Which of the 12 crystals that contain fluorine has a volume per atom within 0.7 Å³ of 20.2 Å³? I calculated the candidates in turn with r2SCAN, using VASP.

The candidates and their known mean atomic masses are as follows.

```
candidate,structure,mean atomic mass (u)
GaF3,R-3c,32
KMnCO3F,P-6m2,25
Au5Cl4F,I4/mmm,115
Cs2PtBr3F3,Fmm2,84
Na2PdF6,Fm-3m,30
CaCd3F8,Pm-3m,44
LiPF6,R-3,19
PdF3,R-3c,41
Rb2AgBiF6,Fm-3m,60
LiMnF3,R-3,24
GaH2F,P4/mmm,23
CuAsF4,R-3m,36
```

Among crystals that contain fluorine, a higher mean atomic mass has generally gone together with a larger volume per atom in earlier results. The selection here is guided accordingly.

The calculation for CuAsF4, the first candidate, gives 12.0 Å³. The value is too low. Moving to a higher mean atomic mass, the next candidate was Cs2PtBr3F3, with 84 u, and it gave 29.0 Å³. A linear estimate from the last two points places the target near a mean atomic mass of 59 u. The closest remaining candidate is Rb2AgBiF6, at 60 u, which yielded 19.8 Å³. The result agrees with 20.2 Å³, which identifies this crystal as the one sought.